To find where the static permittivity of NbCu3S4 (P-43m) comes to 7.41, within 0.05, we vary the share of S replaced by Se and calculate each setting with PBE in the unnamed plane-wave code. Each candidate setting must come from this list: 0, 25, 50, 75 and 100 %.

Starting at 50 %, we get 7.15. We are below the target but cannot yet tell which way to move, so the next run uses 75 % and returns 7.39. That meets the target of 7.41 within the tolerance, so no further runs are needed.